Calculations with RPA@r2SCAN, run in VASP, are made one candidate at a time to find which of 11 crystals that contain vanadium reaches a formation energy of −1.44 eV/atom, within 0.05 eV/atom. The crystal structures had been relaxed with r2SCAN before these calculations.

Already available for all candidates is the mean atomic mass, shown in the table.

| candidate | structure | mean atomic mass (u) |
|---|---|---|
| V2FeW | Heusler | 85.4 |
| NbVMo2 | F-43m | 83.9 |
| V3MoC2 | P-3m1 | 45.5 |
| Sr2VO4 | I4/mmm | 41.5 |
| TiVN2 | R-3m | 31.7 |
| V3Cr5 | P4/mmm | 51.6 |
| Ta2VC3 | P-3m1 | 74.8 |
| VCu3O4 | I-42m | 38.2 |
| VRu3 | Cu3Au type | 88.5 |
| VS | NiAs type | 41.5 |
| Ta3VC4 | Pm-3m | 80.2 |

Within crystals that contain vanadium, those with a higher mean atomic mass have mostly shown a higher formation energy in earlier results, and this guides the search.

First in line is VCu3O4, with a calculated value of −1.28 eV/atom. Too high. A lower mean atomic mass should help, so TiVN2 (31.7 u) comes next and yields −1.42 eV/atom. With this result, the search has found its crystal after two runs.